The 11 crystals of four elements are searched for a formation energy of −3.55 eV/atom, within 0.09 eV/atom, by calculating one candidate at a time with LDA in VASP 6.6.1.

Known mean atomic mass of the candidates:

```
candidate            mean atomic mass (u)
Al2GaInSe6 (R3)                     71.23
BaAgTeF (P4/nmm)                    97.95
TaAlCoRu (P4mm)                     91.98
Al3In2CuO8 (Cm)                     35.87
PdIrSiGe (Pm)                       99.84
Zn2Co4AgAu (P2_1/m)                 83.92
SiGeSn2O8 (I-4)                     38.84
Al3NiIrRu (P4mm)                    72.15
CdPbTeSe (P3m1)                    131.55
Cs4VTlP4 (I222)                     91.09
YScAl2O6 (R3)                       28.38
```

The choice is guided by earlier results for crystals of four elements: where the mean atomic mass is higher, the formation energy is mostly higher as well. The first candidate is SiGeSn2O8, with a formation energy of −2.22 eV/atom. Too high, hence a lower mean atomic mass. YScAl2O6, at 28.38 u, gives −3.61 eV/atom. With the result inside the tolerance of the target, this crystal is the one sought. The search took two runs.